The biaxial strain in the (001) plane is varied until the density of Mg3FeSi2O8 (Pmc2_1), calculated with PBEsol in VASP, lies within 0.01 g/cm³ of 3.58 g/cm³. The choice is limited to -1, 0, +1 and +2 %, since runs are possible only there.

A first run at 0 % yields 3.54 g/cm³. The value so far is too low. Since stretching a crystal usually lowers its density, the next setting is −1 %, which gives 3.58 g/cm³. That lies close enough to the target of 3.58 g/cm³, and the search stops here.